Target: a volume per atom of 12.871 Å³ for NiRu (R-3m), within 0.020 Å³. The setting to vary is the biaxial strain in the (0001) plane. All runs use SevenNet-0 in SevenNet 0.13.0. Only 0, +1, +2 and +3 % can be used. Other settings are not available for runs.

The search starts at 0 %. The result is 12.574 Å³.

So far the result is too low. Since stretching a crystal usually gives it more volume, the search moves to +2 %. That run gives 12.865 Å³. This is within the tolerance. The search ends.